# A search among crystals that contain magnesium for a specified minimum direct gap

Among 12 crystals that contain magnesium, a crystal with a minimum direct gap of 4.753 eV, within 0.100 eV, is sought. The candidates are calculated individually with TPSS in VASP. All calculations start from geometries previously relaxed with PBEsol. For all candidates, the mean atomic mass is available in advance, as follows.

| candidate | mean atomic mass (u) |
|---|---|
| Mg2SiGeO6 (Cm) | 25 |
| Mg3CdO4 (Pm-3m) | 31 |
| Sr2MgWO6 (I4/m) | 48 |
| MgTe (wurtzite) | 76 |
| Mg2SiO4 (Pbam) | 20 |
| MgSn2PbO6 (P4/mmm) | 56 |
| MgGeN2 (R3m) | 31 |
| Mg5Cd3S8 (P-42m) | 45 |
| MgMoO4 (I4_1/amd) | 31 |
| Mg5Cd3S8 (Cmm2) | 45 |
| MgTiS3 (R-3) | 34 |
| MgCdC2O6 (R-3) | 26 |

For crystals that contain magnesium, previous results indicate that the minimum direct gap is mostly smaller where the mean atomic mass is higher. The choice of candidates is guided accordingly.

Calculation begins with MgTe, which gives 2.842 eV.

The result is too low, so a crystal with a lower mean atomic mass is taken next: MgSn2PbO6, with a mean atomic mass of 56 u. It gives 2.959 eV.

Since the value falls short of the target, the next candidate has a lower mean atomic mass. This is MgTiS3 (34 u), which yields 1.217 eV.

Against expectation, MgTiS3 gives a value further from the target. Mean atomic mass evidently does not decide the outcome alone, and the search proceeds. Being too low, the last result points to a lower mean atomic mass. Mg2SiO4, with 20 u, is calculated next and gives 4.758 eV.

This crystal therefore meets the requirement, and the search concludes after four runs.